Which of 11 crystals that contain boron has a net spin moment per atom of 0.573 μB, within 0.030 μB? We calculate the net spin moment per atom candidate by candidate with WC in FLEUR MaX-R8.1. The crystal structures stem from an earlier relaxation with PBEsol. Before the search starts, we list the density of states near the Fermi level of each candidate from earlier calculations.

| candidate | structure | DOS within 0.2 eV of the Fermi level (states/eV per atom) |
|---|---|---|
| MnFeB2 | Pmc2_1 | 0.498 |
| MnCr4FeB4 | P4/m | 0.765 |
| Co2B | I4/mcm | 1.051 |
| TiCrB3 | Cmcm | 0.479 |
| FeB | Pnma | 0.778 |
| FeMoB2 | Pmc2_1 | 0.628 |
| Fe2CoNiB4 | Pm | 0.493 |
| GaFe3B | Pm-3m | 0.769 |
| MnWB8 | P2/m | 0.147 |
| Fe2CoPtB4 | Pm | 0.514 |
| FeNiB | Ima2 | 0.783 |

Among crystals that contain boron, a higher density of states near the Fermi level mostly goes with a larger net spin moment per atom, according to earlier results. We use this to pick the next candidate. Candidate one is Fe2CoNiB4, which yields 0.132 μB. Since the result is too low, we go to a higher density of states near the Fermi level: FeNiB, at 0.783 states/eV per atom, gives 0.678 μB. A straight line through the last two results puts the target at a density of states near the Fermi level of about 0.727 states/eV per atom. Among the remaining candidates MnCr4FeB4 comes nearest (0.765 states/eV per atom), and it gives 0.293 μB. The result lies below the target. We move to a higher density of states near the Fermi level and choose FeB (0.778 states/eV per atom), which yields 0.553 μB. The value meets the target of 0.573 μB within the tolerance, so this crystal is the one we want.